At what biaxial strain in the (11-20) plane does the strain normal to the plane of YScIn2N4 (P3m1) reach 1.7 %, within 0.3 %? Calculations with MACE-MPA-0+D3(BJ) in MACE are used to answer this. Runs can be performed only at -3, -1.5, +1.5 and +3 %.

Starting at +3 %, one obtains -2.9 %. The search has so far produced a value that is too low. Because a crystal that is stretched in a plane usually gets thinner across it, it proceeds to +1.5 %, where the result is -1.5 %. From the last two runs, a linear estimate puts the target at about -1.9 %. At -1.5 %, the nearest setting to this, the result is 1.7 %. The result meets the target within the tolerance, and the search stops here, after three runs.

All runs are summarised in the table below, in chronological order.

| strain (%) | normal strain (%) |
|---|---|
| 3 | -2.9 |
| 1.5 | -1.5 |
| -1.5 | 1.7 |